Elastic constant C33 of NiAs (NiAs type) as a function of pressure

This part of the data set records a search for the pressure that brings the elastic constant C33 of NiAs (NiAs type) to 248.5 GPa, to within 5.0 GPa, using calculations with PET-OMAD-S in UPET. Calculations in this data set can be run only at 0, 2, 4 and 8 GPa, and no intermediate settings are available.

The initial run is made at 4 GPa and gives 234.9 GPa. Because the value falls short of the target and the right direction cannot be told from a single run, a second run is placed at 2 GPa, with the result 222.1 GPa. A straight line through the last two runs reaches the target at about 6.1 GPa. The nearest available setting is 8 GPa, and the run there gives 261.6 GPa. No setting met the tolerance. 4 GPa and 8 GPa are neighbouring settings whose results lie on either side of the target of 248.5 GPa, but neither comes close enough. The closer of the two is 8 GPa, with 261.6 GPa, and a straight line between the two results reaches the target at about 6.0 GPa.